**Finding the biaxial strain in the (001) plane that gives ZnCdTe2 (P-4m2) a target density**

For ZnCdTe2 (P-4m2), the biaxial strain in the (001) plane is varied until the density comes to 6.015 g/cm³ within 0.010 g/cm³. Runs use GPAW 26.7.0 with LDA. Runs are possible only at 0, +1.2, +2.4 and +3.6 %.

Starting at 0 %, the result is 6.090 g/cm³.

It is known that stretching a crystal usually lowers its density. As the value so far is too high, +1.2 % is chosen next and yields 6.038 g/cm³.

The last step moved toward the target without reaching it. At +3.6 %, further on, the result is 5.949 g/cm³.

Since the results at +1.2 % and +3.6 % bracket the target, +2.4 % is tried next and gives 5.990 g/cm³.

No setting meets the tolerance. +1.2 % and +2.4 % are neighbours whose results bracket 6.015 g/cm³, and the closer of the two is +1.2 % at 6.038 g/cm³. Linear interpolation places the target near +1.8 %.